Goal: a volume per atom of 17.043 Å³ for LiC (Immm), within 0.300 Å³, by choosing the share of Li replaced by Na. Method: MACE-MPA-0+D3(BJ), run in MACE 0.3.16. Only the settings 0, 25, 75 and 100 % are open to us.

The search starts at 0 %, which gives 11.271 Å³.

The first run used an extreme setting. Its value is too low. Only settings on one side remain. The next run uses 75 %. It gives 15.898 Å³.

By a linear estimate, the target lies at about 94 %. The nearest setting available is 100 %, which yields 17.203 Å³.

The target was 17.043 Å³. This result lies within the tolerance, so we stop after three runs.